## Thickness of a film with (110) faces required for a target ionisation energy in AlP (zinc blende)

At which thickness of a film with (110) faces does the ionisation energy of AlP (zinc blende) come to 6.06 eV, to within 0.01 eV? Calculations with r2SCAN+D3(BJ) in VASP 6.6.1 are used to find out. Structures were taken from a prior relaxation with PBEsol. Only the settings 3.9, 7.7, 11.6 and 15.5 Å can be run.

Run 1 at 15.5 Å gives 6.01 eV.

Run 1 was made at an extreme setting. Its result falls short of the target, which leaves the settings on one side as the only candidates. 7.7 Å follows and yields 6.06 eV. This meets the target of 6.06 eV within the tolerance, and the search stops here.